We're searching for the biaxial strain in the (0001) plane that gives FeAuSO (R3m) a volume per atom of 15.062 Å³, plus or minus 0.030 Å³, by running rev-vdW-DF2 in VASP at several settings. Runs exist for -1.2, 0, +1.2 and +2.4 %. Those are the only settings we can pick from.

Starting at 0 %, the result is 14.736 Å³. The value so far is too low. We know that stretching a crystal usually gives it more volume, so the next setting should lie on the side that corrects this. That points to +2.4 %, which gives 15.071 Å³. This is close enough to the target of 15.062 Å³, and we can stop.